**Which of the crystals that contain phosphorus meets the effective electron mass requirement**

We look for a crystal with an effective electron mass of 0.61 mₑ, within 0.02 mₑ, among 10 crystals that contain phosphorus. Candidates are calculated one at a time with PBE, using Quantum ESPRESSO 7.5.

The table below lists the minimum direct gap of every candidate, taken from earlier calculations.

| candidate | structure | minimum direct gap (eV) |
|---|---|---|
| Sr2SbPO6 | Fm-3m | 3.05 |
| GaIn2P3 | P3m1 | 0.42 |
| NaPS3 | C2/m | 2.10 |
| GaPO4 | I-4 | 4.90 |
| Na3PSe4 | P-42_1c | 1.12 |
| Al7As5P2 | R3m | 1.93 |
| K2Zn3P2Br2 | Ima2 | 2.25 |
| GaB3P4 | P-43m | 0.40 |
| AlGa5As3P3 | Pm | 0.95 |
| AlPO4 | P6_3mc | 5.34 |

In earlier results for crystals that contain phosphorus, the minimum direct gap and the effective electron mass mostly rise together, so that a larger minimum direct gap tends to mean a larger effective electron mass. The candidates are picked with this in mind. A first calculation for Al7As5P2 gives an effective electron mass of 0.33 mₑ. The result is below the target. We therefore move to a crystal with a larger minimum direct gap, namely Sr2SbPO6 (3.05 eV), which gives 0.39 mₑ. That is too low. A candidate with a larger minimum direct gap is needed, so GaPO4 (4.90 eV) comes next and gives 0.58 mₑ. From the last two results, a straight line reaches the target at a minimum direct gap of roughly 5.19 eV. The remaining candidate closest to this is AlPO4, at 5.34 eV, and it gives 0.60 mₑ. With this result, the search for a crystal near 0.61 mₑ is complete.